## Finding a crystal with a chosen band gap among crystals with the zinc-blende structure

Goal: a band gap of 3.70 eV, within 0.10 eV, among 10 crystals with the zinc-blende structure. Method: PBE+D3(BJ) in VASP, applied to one candidate after another. Earlier calculations give the mean nearest-neighbour distance of each candidate. The table lists these values.

\begin{tabular}{lr}
\hline
candidate & mean nearest-neighbour distance (Å) \\
\hline
ZrCl & 2.48 \\
HgS & 2.57 \\
MoN & 2.00 \\
HgSe & 2.68 \\
BeO & 1.64 \\
GaP & 2.36 \\
GaAs & 2.46 \\
InSe & 2.82 \\
BP & 1.95 \\
AlSb & 2.67 \\
\hline
\end{tabular}

Among crystals with the zinc-blende structure, a larger mean nearest-neighbour distance mostly goes with a smaller band gap. Earlier results show this. It guides which candidate to try next. The first candidate is HgS. Its band gap comes out as 0.00 eV. The result is too low. BP has a smaller mean nearest-neighbour distance, namely 1.95 Å. It comes out at 1.20 eV. Below the target, so we move to a smaller mean nearest-neighbour distance. BeO (1.64 Å) yields 6.89 eV. The search ends here without a match. From the results so far and the rule that guided the search, the wanted crystal should have a mean nearest-neighbour distance between 1.64 Å and 1.95 Å. None of the untried candidates has a mean nearest-neighbour distance in that range. The closest result was that of BP, at 1.20 eV.